Among 10 crystals that contain silver, the one with a mean nearest-neighbour distance of 2.844 Å is to be found, to within 0.020 Å. The candidates are calculated one at a time in VASP 6.6.1 with LDA.

The table below gives the known mean atomic mass of all candidates.

| candidate | structure | mean atomic mass (u) |
|---|---|---|
| HfAg3C | Pm-3m | 103 |
| Cu4AgAuSn4 | Pm | 103 |
| CuAgBr2 | P-4m2 | 83 |
| Ag2Se | antifluorite | 98 |
| AlAg2Sn | P-6m2 | 90 |
| AlAgGe | half-Heusler | 69 |
| Cu3Ag2Pt | P4mm | 100 |
| MnAgPtPb | F-43m | 141 |
| AgBiAsCl | R3m | 107 |
| BaScAg2Sb4 | P4mm | 111 |

The choice of candidates can be guided by earlier results for crystals that contain silver. In those, the mean nearest-neighbour distance was mostly larger when the mean atomic mass was higher.

A value of 2.597 Å is obtained for Cu4AgAuSn4, the first candidate.

The result lies below the target. For this reason BaScAg2Sb4 is taken next, as its mean atomic mass is higher (111 u). A value of 2.958 Å is obtained.

From the last two results, a straight line suggests a mean atomic mass of about 108 u. The candidate closest to this is AgBiAsCl, with 107 u, and a value of 2.713 Å is found.

Here a search is seen to end without a result. The guiding rule and the values obtained so far suggest that the wanted mean atomic mass lies between 107 u and 111 u. However, no remaining candidate has a mean atomic mass in this window, so no further run is made. The closest value, 2.958 Å, belongs to BaScAg2Sb4.